At which biaxial strain in the (010) plane does W6Mo (Fmmm) attain a volume per atom of 16.037 Å³, within 0.040 Å³? EAM calculations in LAMMPS 22 Jul 2025 address this. The accessible settings are limited to -2, -1, 0, +1 and +2 %.

We start at 0 % and obtain 15.846 Å³. Physical reasoning sets the next step: stretching a crystal usually gives it more volume. As the value is too low, the search continues at +1 % and obtains 16.036 Å³. This lies within the tolerance of the target, so the search ends after two runs.